## Screening films that contain aluminium for a target ionisation energy

One of 12 films that contain aluminium is wanted whose ionisation energy is 5.9 eV within 0.1 eV. The ionisation energy comes from LDA runs in VASP, one crystal per run.

The candidates and their band gaps, as obtained in earlier calculations:

| candidate | crystal structure | film | band gap (eV) |
|---|---|---|---|
| AlIn2SbAs2(010) | Imm2 | 8.6 Å | 0.6 |
| AlGa2In2As5(010) | Cm | 4.1 Å | 1.5 |
| Ga3AlN4(010) | Cm | 7.9 Å | 2.0 |
| YAlO3(11-20) | P3m1 | 6.6 Å | 3.3 |
| AlGa2P3(11-20) | P3m1 | 7.7 Å | 1.1 |
| ScZnAlO4(11-20) | R3m | 8.0 Å | 3.1 |
| AlInS3(10-10) | P6_3/mmc | 13.5 Å | 0.8 |
| ScAlO3(11-20) | R3c | 5.0 Å | 4.0 |
| AlIn3As4(010) | Cm | 10.5 Å | 0.7 |
| AlAs(110) | zinc blende | 12.2 Å | 0.9 |
| Al2O3(0001) | R-3c | 8.6 Å | 4.8 |
| ScAlN2(110) | P4/mmm | 10.7 Å | 1.1 |

Among films that contain aluminium, a larger band gap has mostly gone with a higher ionisation energy in earlier results, and the search uses this.

Starting with AlIn2SbAs2(010), the ionisation energy comes out at 4.9 eV. Too low, so next comes a crystal with a larger band gap: Ga3AlN4(010), at 2.0 eV. It gives 6.0 eV. This is the crystal that was looked for. Total: two runs.